**Controlling the mean nearest-neighbour distance of C (diamond) through the share of C replaced by Ge**

The aim was to find the share of C replaced by Ge at which the mean nearest-neighbour distance of C (diamond) reached 2.48 Å within 0.05 Å. This was determined from PBE calculations in VASP. The grid of settings comprised 0, 12.5, 50, 87.5 and 100 % only.

The first run, at 87.5 %, gave 2.26 Å. The result fell short of the target. With only one point available, the direction of change was unknown, and a further run at 12.5 % gave 1.65 Å.

The value had moved away from the target, so the search was reversed and continued at 100 %, giving 2.49 Å. This was within the tolerance, and the search ended.